## Selection by net spin moment per atom within a set of crystals that contain aluminium

Using WC in GPAW, we calculated the net spin moment per atom for one candidate at a time in order to find which of 9 crystals that contain aluminium reaches 0.30 μB within 0.04 μB. Earlier calculations provide the volume per atom of each candidate. These are collected in the following table.

| candidate | structure | volume per atom (Å³) |
|---|---|---|
| TiAlFe2 | Heusler | 12.06 |
| Mn3AlC | Pm-3m | 10.74 |
| CrAlFe2 | Heusler | 11.10 |
| AlFe3 | Fm-3m | 11.50 |
| AlCo | R-3m | 12.05 |
| Mn2AlCo4Ge | P4/mmm | 11.34 |
| MnAlCo2 | Heusler | 11.25 |
| AlFe2Mo | Heusler | 12.22 |
| TiAl5 | R32 | 16.06 |

The selection relied on a trend seen in earlier results for crystals that contain aluminium, in which a larger volume per atom usually accompanies a smaller net spin moment per atom. The initial candidate was AlFe2Mo, whose net spin moment per atom came out at 0.19 μB. Since the value was too low, AlCo was calculated next, its volume per atom of 12.05 Å³ being smaller. The result was 0.30 μB. As the value lies within the tolerance, this is the crystal sought, found after two runs.